The goal is to find the share of S replaced by Br at which the density of states near the Fermi level for TiS2 (CdI2 type) comes to 0.56 states/eV per atom, within 0.02 states/eV per atom. I ran rVV10 calculations in the unnamed code at several settings. Keep in mind that runs are only possible at 0, 5.56, 12.5 and 25 %, so the answer has to be one of those settings.

First run: 25 %, giving 0.69 states/eV per atom. That first value was too high, and because it came from the setting at the edge of the range, there's just one direction left to try. 5.56 % came next and gave 0.44 states/eV per atom.

The linear estimate from the last two runs is about 14.9 %. I used the nearest available setting, 12.5 %, and got 0.55 states/eV per atom. This one is inside the tolerance, which ends the search.